At which biaxial strain in the (0001) plane does the bulk modulus of ZnSiN2 (R-3m) reach 233 GPa, within 3 GPa? PBEsol calculations in Quantum ESPRESSO answer this. Calculations are available only at the following settings: -1.6, -0.8, 0, +0.8 and +1.6 %.

Starting at 0 %, the value comes out as 253 GPa.

A second run is needed to find the direction, since the value is too high. At -0.8 % it gives 267 GPa.

A linear estimate from the last two runs points to about +1.14 %. The closest setting available is +0.8 %, which gives 239 GPa.

The direction was right and the distance too short. At +1.6 %, the value is 226 GPa.

Between the adjacent settings +0.8 % and +1.6 % the result passes through 233 GPa, but neither setting gives a value within the tolerance. The best available choice is +0.8 %, at 239 GPa. The target would be reached at about +1.17 % on a straight line between the two results.